## Finding the pressure that gives CdCu2SnO4 (P-3m1) a target density

The task is to find the pressure at which CdCu2SnO4 (P-3m1) has a density of 6.500 g/cm³, within 0.050 g/cm³. Calculations with PBEsol in the unnamed code provide the answer. For this task, you pick your runs from 0, 5, 10, 15 and 20 GPa and from nothing else.

You start at 20 GPa and obtain 7.109 g/cm³. So far the result is too high. We know that pressure raises the density. This tells us which side to search, and the next run uses 10 GPa, which gives 6.646 g/cm³. A linear estimate from the last two runs points to about 6.8 GPa. You take the closest setting, 5 GPa, and get 6.386 g/cm³. None of the available settings works. The results for 5 GPa and 10 GPa enclose the target of 6.500 g/cm³, and both lie outside the tolerance. Of the two, 5 GPa comes closest with 6.386 g/cm³. A linear estimate places the target at about 7.2 GPa.

For reference, the table below repeats each run from this section in the order in which it was performed.

| pressure (GPa) | density (g/cm³) |
|---|---|
| 20 | 7.109 |
| 10 | 6.646 |
| 5 | 6.386 |